To find where the effective electron mass of Mo2Se3S (single layer) equals 0.456 mₑ within 0.005 mₑ, we vary the biaxial strain in its plane and calculate each setting with optB86b-vdW in VASP. We use crystal structures that were previously relaxed with r2SCAN. We compute this quantity only at -0.8, 0, +0.8 and +1.6 %.

Starting at 0 %, we obtain a value of 0.505 mₑ.

This lies above the target, and one point cannot show how the value changes, so a second run follows at +1.6 %. It gives 0.456 mₑ.

This result lies within the tolerance, and the search ends.